## Searching crystals that contain zinc for a crystal with a given minimum direct gap

Which of 10 crystals that contain zinc has a minimum direct gap of 0.820 eV, within 0.080 eV? We calculate the minimum direct gap one candidate at a time with PBEsol+U in VASP. The candidates and their mean nearest-neighbour distances, known from earlier calculations, appear in the table.

| candidate | mean nearest-neighbour distance (Å) |
|---|---|
| Li2ZnSiSe2S2 (C2) | 2.261 |
| Mg2ZnCdTe4 (P3m1) | 2.729 |
| HfZn2SiO6 (R3) | 1.861 |
| Mg3Zn3SeS5 (P3m1) | 2.353 |
| MgZnO2 (P-6m2) | 1.974 |
| Zn2SiSnO6 (R3) | 1.865 |
| Zn2TeSe (P3m1) | 2.465 |
| ZnSiAs2 (I-42d) | 2.382 |
| ZnPtF6 (R-3) | 1.950 |
| Zn5PbS6 (P3m1) | 2.326 |

The search relies on earlier results for crystals that contain zinc, in which a larger mean nearest-neighbour distance mostly comes with a smaller minimum direct gap.

The first candidate is Zn5PbS6, and its minimum direct gap comes out at 1.034 eV. The result is too high, so we move to a crystal with a larger mean nearest-neighbour distance: ZnSiAs2, with 2.382 Å. It gives 1.051 eV. This time the rule of thumb fails: ZnSiAs2 moves the result away from the target. We keep in mind that mean nearest-neighbour distance is not all that counts and go on. To bring the value down, we take Zn2TeSe, a crystal with a larger mean nearest-neighbour distance of 2.465 Å. The result is 0.799 eV. This crystal meets the criterion, and the search closes.